The aim here is to find the biaxial strain in the (001) plane for which ZnSiN2 (P2_1/c) has a volume per atom of 11.00 Å³, to within 0.01 Å³. Calculations were carried out with SevenNet 0.13.0 at the SevenNet-l3i5 level. Runs are available at -1.5, -1, -0.5 and 0 % and at no other settings.

Starting at 0 %, we obtain 11.14 Å³. The value obtained so far is too high. Since stretching a crystal usually gives it more volume, the next run was made at -1 %, which gives 11.00 Å³. This lies within the tolerance, and the search ends here.